This section determines, by r2SCAN+D3(BJ) calculations in VASP, the pressure for which the volume per atom of GaSe (R3m) is 23.37 Å³, within 0.10 Å³. No settings other than 0, 1.5, 3 and 4.5 GPa are accessible to calculation.

At 0 GPa, the first run yields 24.50 Å³.
At this stage the result was too high. It is known that pressure lowers the volume per atom. Accordingly, the search moved to 1.5 GPa, where the calculated value was 23.41 Å³.
This result lies within the tolerance, and the search ended.